This search covers 9 crystals of space group Cm. The target is a minimum direct gap of 2.427 eV, within 0.070 eV, calculated with r2SCAN in GPAW 26.7.0 for one candidate at a time. Each candidate's mean atomic mass is known beforehand and given in the table.

```
candidate    mean atomic mass (u)
Ge3Sb2Te3S3                    85
Al5In2As6P                     60
AlIn6As5P2                     82
Zn3Cd5Se4S4                    75
Cd2Bi2S4IBr                    98
ZrHf2TiO8                      52
TaNbN2                         75
GeBi2Te2S2                    116
Na2HgSnSe3S                    79
```

The choice is guided by earlier results for crystals of space group Cm: in these, a higher mean atomic mass mostly accompanies a smaller minimum direct gap.

Starting with Ge3Sb2Te3S3, the result is 0.671 eV.

The value lies below the target. The next candidate has a lower mean atomic mass: Al5In2As6P, at 60 u, which gives 1.714 eV.

A straight line through the last two results puts the target at a mean atomic mass of about 43 u. Of the candidates left, ZrHf2TiO8 comes nearest (52 u), and it gives 3.527 eV.

Status: no match. Wanted mean atomic mass: between 52 u and 60 u, as inferred from the results so far and the search rule. Untried candidates in that range: none. Closest result: Al5In2As6P, 1.714 eV.